At which biaxial strain in the (0001) plane does the minimum direct gap of MgSiN2 (P3m1) reach 1.28 eV, within 0.01 eV? We answer this with RPBE calculations in VASP 6.6.1. We can run calculations at 0, +0.5, +1 and +1.5 %, and at no other settings.

The search begins at 0 %, with a result of 1.38 eV. Next came +1 %, which gave 1.28 eV. It was chosen because the first run, made at the outermost setting, had produced a value that was too high, leaving only the settings on one side. That is within the tolerance, so the search stops here.